## Selecting from crystals of three elements by minimum direct gap

Here the question is which of 14 crystals of three elements reaches a minimum direct gap of 2.47 eV, within 0.10 eV. The candidates are calculated with RPBE+D3 in GPAW 26.7.0, one at a time. These calculations start from structures that had been relaxed with PBEsol, not with the method used for the values themselves. Each candidate's mean atomic mass is known in advance. The values are as follows.

```
candidate         structure  mean atomic mass (u)
CsSrF3     cubic perovskite                  55.5
Ga2AsP                   Pm                  61.3
GeCO4                  P2_1                  24.8
SnC2O6                 C222                  26.5
Ag2IBr                  R3m                 105.6
CsCdF3     cubic perovskite                  60.5
In2AsP                   Pm                  83.9
SnCO4                  P2_1                  32.5
CaZn5O6                  R3                  38.6
Al4SbAs3                 Cm                  56.8
CdZnS2                  R3m                  60.5
Ba3TeO2              I4/mmm                  95.3
KBiF6              P4_2/mcm                  45.3
MgZnO2                 P3m1                  30.4
```

Earlier results for crystals of three elements show that those with a higher mean atomic mass mostly have a smaller minimum direct gap, and this guides the choice of candidates.

Our first choice is SnCO4, and its minimum direct gap turns out to be 2.08 eV. That is too low, so the next candidate should have a lower mean atomic mass: SnC2O6, at 26.5 u. It gives 2.47 eV. This matches the target within the tolerance, so this crystal is the one we were looking for.